Determination of the share of Cu replaced by Au at which Zr3Cu4Pb2 (P-62m) attains a specified formation energy

At which share of Cu replaced by Au does the formation energy of Zr3Cu4Pb2 (P-62m) come to -0.2006 eV/atom, to within 0.0060 eV/atom? This is answered here by PBEsol calculations using VASP. Calculations are available only at the settings 0, 25, 50, 75 and 100 %.

The first run, at 0 %, gives -0.1251 eV/atom. The first run was made at an extreme of the available settings, and the value obtained was too high. Only the settings on one side therefore remain, and 50 % is taken next. It gives -0.2188 eV/atom. Between 0 % and 50 % the target must be crossed, so 25 % is taken next, with the result -0.2045 eV/atom. With this result inside the tolerance, the search is complete after three runs. From interpolation between the runs, about 23.8 % is estimated for exactly -0.2006 eV/atom.

A complete record of the runs, arranged in the order of execution, is given in the table below.

| share replaced (%) | formation energy (eV/atom) |
|---|---|
| 0 | -0.1251 |
| 50 | -0.2188 |
| 25 | -0.2045 |